## Choice of biaxial strain in the (001) plane to reach a specified density for Cu2GeSe3 (Imm2)

This section determines, by HSE06 calculations in the unnamed code, the biaxial strain in the (001) plane that brings the density of Cu2GeSe3 (Imm2) to 5.485 g/cm³ with a tolerance of 0.004 g/cm³. It should be borne in mind that the workflow permits runs at -1, -0.5, 0, +0.5 and +1 % alone.

Starting at -1 % yields 5.575 g/cm³.

It is known that stretching a crystal usually lowers its density. With the present value too high, the search therefore moves to 0 %, which returns 5.529 g/cm³.

Fitting a straight line to the last two results puts the target at roughly +0.96 %. The closest setting that can be used is +1 %, and it gives 5.485 g/cm³.

This is within tolerance of the target, so the search ends here.